### Biaxial strain in the (0001) plane as a handle on the mean nearest-neighbour distance of WC (WC type)

I looked for the biaxial strain in the (0001) plane that brings the mean nearest-neighbour distance of WC (WC type) to 2.213 Å, within 0.002 Å, using PBE in VASP. Runs are limited to 0, +1, +2 and +3 %, and no other settings are available.

At 0 %, the first calculation comes out at 2.209 Å. As the value is too low and stretching a crystal usually moves its atoms apart, the search shifts to +2 %. That run gave 2.229 Å. Between 0 % and +2 % the value crosses the target, so +1 % is next. It comes out at 2.219 Å. So the search ends without a match. The results for 0 % and +1 % bracket 2.213 Å, but both are outside the tolerance. The nearest is 0 % at 2.209 Å, and a linear interpolation suggests the target would be reached at about +0.4 %.